The aim is to find the pressure at which H2SeO3 (P1) has an effective electron mass of 1.037 mₑ, within 0.010 mₑ. Each run is a rev-vdW-DF2 calculation in VASP. Only the settings 0, 2, 4 and 6 GPa are available for runs.

Run 1, at 0 GPa: 1.176 mₑ. Because the first run sat at the edge of the range and its value was too high, the search can only move in one direction. 2 GPa is next and yields 1.031 mₑ. This matches the target within tolerance. Two runs in total. For exactly 1.037 mₑ, interpolation between the runs gives about 1.92 GPa.